Here is how I searched 14 crystals of space group Fm-3m for an effective electron mass of 0.450 mₑ, to within 0.020 mₑ. Each candidate was calculated separately with LDA in VASP.

For each candidate, the band gap is known from calculations done before:

```
candidate  band gap (eV)
Ba2TaSbO6            1.5
BaSrZr2O6            3.2
Na3Sb                0.6
BaCaZr2O6            3.2
Cs2TlBiF6            2.3
MgWPb2O6             2.3
ScTaGe2O6            1.7
Mg2HfTiO6            1.2
SrHf2PbO6            3.1
SrZr2PbO6            3.0
HfTiSn2O6            1.7
Li6ZnCl8             4.3
SrTi2PbO6            1.9
K3Sb                 1.0
```

From what we already know about crystals of space group Fm-3m, a larger effective electron mass usually comes with a larger band gap. That guided the next pick.

First up was HfTiSn2O6, at 0.237 mₑ. Too low. Next I took SrZr2PbO6, whose band gap is larger (3.0 eV), and got 0.362 mₑ. Following a straight line through the last two results, the target lies at a band gap of about 3.9 eV. The nearest crystal left is Li6ZnCl8 (4.3 eV), and its result was 0.451 mₑ. So the answer is Li6ZnCl8, with 0.451 mₑ. I needed three runs to get there.